Among 11 films with (010) faces that contain oxygen, we seek one whose electron affinity is 1.162 eV, to within 0.200 eV. Each candidate is calculated in turn with PBE0@PBE, using GPAW. The crystal structures used here had previously been relaxed with PBE. Earlier work has established the band gap of all candidates. The values are as follows.

```
candidate        crystal structure    film  band gap (eV)
HfSnO4(010)                 P2_1/m   7.0 Å            5.2
HfSiO4(010)                   Cmmm  13.1 Å            4.3
ZrO2(010)                   P2_1/c   5.2 Å            4.4
Mg2ZnO3(010)                  Immm   4.3 Å            4.7
Li3Zn2SbO6(010)               C2/m   9.2 Å            4.8
GeO2(010)                     Pbcn  10.8 Å            3.6
MgBe3O4(010)                    Cm   5.7 Å            6.5
Zn2CdO3(010)                  Imm2  20.4 Å            2.3
Ta2O5(010)                    Pmmn  19.7 Å            3.6
SiCO4(010)                      Cc  11.7 Å            6.0
LaYO3(010)                  P2_1/m   7.6 Å            5.1
```

Since earlier results for films with (010) faces that contain oxygen show that a larger band gap mostly accompanies a smaller electron affinity, we let the band gap guide the choice.

The first calculation, for Mg2ZnO3(010), yields an electron affinity of 2.187 eV. Too high a value calls for a larger band gap. The next candidate is HfSnO4(010), at 5.2 eV, and it yields 3.639 eV. For HfSnO4(010), the value moved away from the target rather than toward it. The band gap is therefore not the only factor, and the search goes on. Since the value is too high, the next candidate should have a larger band gap. We choose MgBe3O4(010) (6.5 eV), which gives 1.335 eV. This crystal is therefore the one sought, and the search ends here.